The task is to find the strain along [11-20] under uniaxial stress at which Sc4ZnAs4S (R3m) has a minimum direct gap of 1.935 eV, within 0.008 eV, using HSE06 in VASP. The structures were relaxed beforehand with r2SCAN. Calculations are available only at -1.5, -1, -0.5 and 0 %.

The first result, at 0 %, is 2.038 eV. At the first setting, which lies at one end of those available, the value is too high. It follows that the next candidate is -0.5 %. This run gives 1.988 eV. A linear estimate from the last two runs puts the target near -1.03 %. The closest available setting is -1 %, which gives 1.936 eV. The result is within the tolerance, and no further run is needed.